## Target Poisson's ratio for CuSbS2 (Pnma), varying the share of Cu replaced by Ag

This search looks for the share of Cu replaced by Ag that brings the Poisson's ratio of CuSbS2 (Pnma) to 0.280, within 0.004, using PET-MAD-S 1.6 in UPET. Runs are possible only at 25, 50, 75 and 100 %.

The first run, at 75 %, gives 0.341. The value is above the target. A single run says nothing about direction, so 50 % is tried as well and gives 0.291. The last step went the right way but not far enough, so the next run is at 25 %, further on. It gives 0.278. Target reached within the tolerance after three runs, so no further runs are needed.